Task: tune the pressure until Ba2TeO (P3m1) has a volume per atom of 34.65 Å³, within 0.30 Å³. All runs are PBE in VASP. The available settings are limited to 0, 1.5, 3 and 4.5 GPa, and the answer must be sought among these.

At 0 GPa the first run comes out at 40.43 Å³.

The value so far is too high. Since pressure lowers the volume per atom, the next run uses 3 GPa, which gives 36.26 Å³.

Going by a linear estimate, about 4.2 GPa. The nearest setting is 4.5 GPa, giving 34.82 Å³.

Close enough to 34.65 Å³, so we're done.